Searching among crystals that contain arsenic for a wanted effective hole mass

The goal is to find which of 12 crystals that contain arsenic has an effective hole mass of 2.55 mₑ, within 0.01 mₑ. The effective hole mass is calculated with LDA in Quantum ESPRESSO 7.5, one candidate at a time.

The table below lists the band gap of each candidate. These values come from earlier calculations.

```json
[
  {"candidate": "Al4AsP3", "structure": "P3m1", "band gap (eV)": 1.5},
  {"candidate": "Zn4AsPH2O10", "structure": "P1", "band gap (eV)": 2.8},
  {"candidate": "Al3As2P", "structure": "I-4m2", "band gap (eV)": 1.3},
  {"candidate": "Ga5AsP4", "structure": "R3m", "band gap (eV)": 1.2},
  {"candidate": "Al2AsP", "structure": "I-42d", "band gap (eV)": 1.3},
  {"candidate": "GaIn2AsP2", "structure": "Imm2", "band gap (eV)": 0.5},
  {"candidate": "Al4Sb3As", "structure": "P-43m", "band gap (eV)": 0.8},
  {"candidate": "AlGa2As3", "structure": "I-4m2", "band gap (eV)": 0.9},
  {"candidate": "Al2Ga2InAs5", "structure": "Imm2", "band gap (eV)": 0.7},
  {"candidate": "Al2In3AsP4", "structure": "R3m", "band gap (eV)": 0.8},
  {"candidate": "B3SbAsP", "structure": "Imm2", "band gap (eV)": 0.5},
  {"candidate": "Al4AsP3", "structure": "P-43m", "band gap (eV)": 1.1}
]
```

Earlier results for crystals that contain arsenic show a trend. Those with a larger band gap mostly have a larger effective hole mass. We use this to guide the choice. I started with Ga5AsP4. The calculation gives 0.19 mₑ. The last result is below the target. So I looked for a larger band gap. Zn4AsPH2O10 has a band gap of 2.8 eV and gives 2.55 mₑ. This crystal meets the target. No further candidates need to be checked.